**Searching among crystals that contain mercury for a given effective electron mass**

Which of 11 crystals that contain mercury has an effective electron mass of 0.06 mₑ, give or take 0.01 mₑ? To answer this, we calculate the effective electron mass of one candidate after another, using r2SCAN in VASP 6.6.1. Earlier calculations already give the band gap for each candidate, as listed in the following table.

```
candidate,structure,band gap (eV)
Mg2ZnCd2HgO6,Cm,0.6
Ga2HgS4,I-4,2.1
Mg5Hg2Te6Se,Imm2,1.6
Zn2Cd3HgTe6,Cm,0.8
MgCd4HgS6,Cm,1.5
Cd4Hg2Se3S3,P3m1,0.4
GaInHgSe4,I-4,1.2
Ag2HgSiTe2SeO,Cm,0.6
Hg2Ge2N3Cl3,R3,0.6
In2HgS4,I-4,1.6
MgZn2HgTe4,P-4m2,1.2
```

Since earlier results for crystals that contain mercury show that those with a larger band gap mostly have a larger effective electron mass, we let the band gap guide our choice.

We start with Zn2Cd3HgTe6, whose effective electron mass comes out as 0.08 mₑ. Since we are above the target, the next candidate should have a smaller band gap. We choose Mg2ZnCd2HgO6, whose band gap is 0.6 eV, and get 0.18 mₑ. The result for Mg2ZnCd2HgO6 moved away from the target, against the rule of thumb, so the band gap is not all that counts. We continue the search. Because the value is above the target, we look for a smaller band gap and take Cd4Hg2Se3S3 (0.4 eV). Its result is 0.06 mₑ. This is the crystal we wanted, found after three runs.